### Finding the strain along [100] under uniaxial stress that gives Mg2SiO4 (Pnma) a target mean nearest-neighbour distance

Target: a mean nearest-neighbour distance of 1.7644 Å ± 0.0004 Å for Mg2SiO4 (Pnma). The setting varied is strain along [100] under uniaxial stress, and each run is a PET-OMat-S calculation in UPET 0.3.1. The available settings are limited to -4.5, -3, -1.5 and 0 %.

Starting at 0 %, the value obtained is 1.7732 Å.

It is known that stretching a crystal usually moves its atoms apart. As the value at this point was too high, -1.5 % was chosen next and returned 1.7703 Å.

A straight line through the last two runs reaches the target at about -4.6 %. The nearest available setting is -4.5 %, which gives 1.7644 Å.

This is within the tolerance of the target, so the search ends here.